## Finding a crystal with a set minimum direct gap among crystals of two elements

Candidates: 13 crystals of two elements. Target minimum direct gap: 2.077 eV, within 0.200 eV. Method: LDA in GPAW with local orbitals, one candidate at a time. The structures were relaxed beforehand with r2SCAN+D3(BJ).

The table below gives the known mean atomic mass of each candidate.

```
candidate	mean atomic mass (u)
H2Se (P4_2nm)	27.0
SiS2 (Ibam)	30.7
SiF4 (C2/c)	20.8
SnF4 (C2/c)	38.9
TeI2 (rutile)	127.1
InSe (R3m)	96.9
TeBr2 (rutile)	95.8
SnS2 (Ibam)	60.9
HCl (I4mm)	18.2
AuBr (P4_2/ncm)	138.4
PbF4 (I4/mmm)	56.6
WS3 (P4/ncc)	70.0
TeCl2 (rutile)	66.2
```

Earlier results for crystals of two elements show a trend. Those with a higher mean atomic mass mostly have a smaller minimum direct gap. This guides the choice.

The opening candidate, SnF4, yields 3.021 eV. That is too high. The next candidate has a higher mean atomic mass: PbF4, at 56.6 u. It gives 2.043 eV. This crystal fits the requirement. No further candidates are needed.